A series of PET-OMat-S calculations with UPET 0.3.1 was used to identify the biaxial strain in the (001) plane at which the volume per atom of GaInN2 (Pmn2_1) comes to 14.095 Å³, within 0.040 Å³. Calculations are available only at the following settings: -2, -1, 0, +1 and +2 %.

We began at +1 %, which yields 13.981 Å³.
Because stretching a crystal usually gives it more volume, a value that is too low indicates on which side the target lies. The next run was therefore made at +2 % and yielded 14.172 Å³.
Between the neighbouring settings +1 % and +2 %, the computed values enclose the target of 14.095 Å³, yet both lie outside the tolerance. The best available result is therefore that of +2 %, 14.172 Å³. On linear interpolation, the target would be reached at approximately +1.6 %.